For In6SbAsP4 (C2), we search for the shear strain between [100] and [010] that brings the mean nearest-neighbour distance to 2.6064 Å. A result within 0.0006 Å counts as a match. The method is PBE, and the program is VASP. The runs are limited to 0, +1.8, +3.6 and +5.4 %.

We start at +3.6 %. The result is 2.6110 Å. This is above the target. We cannot yet tell which way to move. A second run at 0 % gives 2.6177 Å. The last two runs give a linear estimate of about +6.1 %. The nearest available setting is +5.4 %. It gives 2.6064 Å. This result is within the tolerance. The search took three runs in total.

The table below lists all runs in the order they were made.

| strain (%) | mean nearest-neighbour distance (Å) |
|---|---|
| 3.6 | 2.6110 |
| 0 | 2.6177 |
| 5.4 | 2.6064 |